The question is at which strain along a shortest lattice vector under uniaxial stress the electron affinity of InTeI (single layer) reaches 4.07 eV, within 0.01 eV. It is answered by HSE06@PBE calculations in GPAW 26.7.0. The calculations were done on structures that had previously been relaxed with PBE. The runs are restricted to 0, +0.75, +1.5 and +3 %.

The search is started at 0 %, where 3.97 eV results.

Too low a value was returned by the first run, made at an extreme setting. This left settings on a single side, of which +0.75 % was taken next. It gave 4.02 eV.

The last two runs are joined by a straight line, which meets the target at about +1.50 %. The nearest setting, +1.5 %, gives 4.07 eV.

Since the tolerance is satisfied, the search stops at this point, after three runs.

The table below lists every run described above, in the order in which it was performed.

| strain (%) | electron affinity (eV) |
|---|---|
| 0 | 3.97 |
| 0.75 | 4.02 |
| 1.5 | 4.07 |